The task is to find the pressure that gives BaZrO3 (cubic perovskite) a density of 8.44 g/cm³, to within 0.10 g/cm³. The density is calculated with PBE in the unnamed plane-wave code. Calculations can be run only at the settings -2, -1, 0, 3, 7, 15, 30, 50, 75 and 100 GPa.

A first calculation at 0 GPa gives 6.08 g/cm³. At this stage the value is too low. Because pressure raises the density, the search moves to 3 GPa. The result is 6.20 g/cm³. By a linear estimate, the target lies at about 59.0 GPa. The closest setting we can use is 50 GPa, which gives 7.50 g/cm³.

A straight line through the last two runs reaches the target at about 84.0 GPa. The nearest available setting is 75 GPa, and it gives 8.00 g/cm³. The last two runs define a straight line. It meets the target at roughly 97.0 GPa, so the next run is at 100 GPa. The value is 8.43 g/cm³. With this result the target is met within the tolerance. In total the search took five runs.